Search for the biaxial strain in the (001) plane that brings the volume per atom of CdTe (zinc blende) to 34.15 Å³, within 0.02 Å³, using Stillinger-Weber calculations in LAMMPS 22 Jul 2025. Calculations are limited to the settings 0, +0.5, +1 and +1.5 %.

At 0 % the result is 33.98 Å³.
The result is too low, and stretching a crystal usually gives it more volume. Moved to +0.5 % accordingly, which gives 34.15 Å³.
Inside the tolerance, so search finished. Total: two runs.